Calculations with PBEsol in VASP were used to determine at which thickness of a film with (110) faces the minimum direct gap of Cs2PtBr6 (Fm-3m) comes to 1.626 eV, within 0.030 eV. Runs are available at 3.8, 7.5, 11.3 and 15 Å and at no other settings, which means the setting in question can only be one of these.

A first calculation at 3.8 Å yields 1.881 eV. The first run sat at one end of the available settings, and its value came out too high. That left settings on one side only, so the search moved to 7.5 Å, which gave 1.628 eV. This satisfies the tolerance, and the search is complete.